**Which of the crystals that contain hafnium reaches a target density of states near the Fermi level**

We search 10 crystals that contain hafnium for one with a density of states near the Fermi level of 0.47 states/eV per atom within 0.04 states/eV per atom, calculating the density of states near the Fermi level with MS2 in VASP 6.6.1 for one candidate at a time. We collect the volume per atom of the candidates, taken from earlier calculations, in the following table.

```
candidate	volume per atom (Å³)
HfCo2Si2 (I4/mmm)	12.9
HfO (P-62m)	12.2
HfNbCN (P4/mmm)	11.4
Hf4C3N (Pm-3m)	12.0
HfPtRuSi2 (I-4m2)	15.2
HfWSi4 (F222)	14.5
HfN (zinc blende)	14.4
LuHf (WC type)	24.1
Hf2TeN (Pmm2)	17.3
ZrHf (Cmmm)	21.9
```

Earlier results for crystals that contain hafnium show that those with a larger volume per atom mostly have a higher density of states near the Fermi level, and this trend guides the choice among the candidates.

The first candidate, HfCo2Si2, gives 0.38 states/eV per atom. To bring the value up, we select HfN, whose volume per atom of 14.4 Å³ is larger, and obtain 0.31 states/eV per atom. The result for HfN moves away from the target, against the rule of thumb, so volume per atom alone does not determine the outcome. We continue the search. Since the result is too low, the next candidate has a larger volume per atom. For HfWSi4 (14.5 Å³), we obtain 0.24 states/eV per atom. Contrary to the rule of thumb, HfWSi4 lands further from the target, which shows that volume per atom is not all that counts. The search goes on. Since the result is too low, the next candidate has a larger volume per atom. For Hf2TeN (17.3 Å³), we obtain 0.47 states/eV per atom. This crystal is the one sought, and the search ends.